The aim is to find the pressure at which BaSn2PbO6 (Pmm2) has a mean nearest-neighbour distance of 2.1965 Å, within 0.0030 Å. The runs use CHGNet 0.3.0 in the chgnet package. Runs can be made at 0, 4, 8 and 16 GPa only.

At 0 GPa, the first result is 2.2104 Å. So far the value was too high. The search moved to 4 GPa because pressure usually brings the atoms closer together. This run gave 2.1965 Å. The value is within the tolerance of the target, so the search stopped.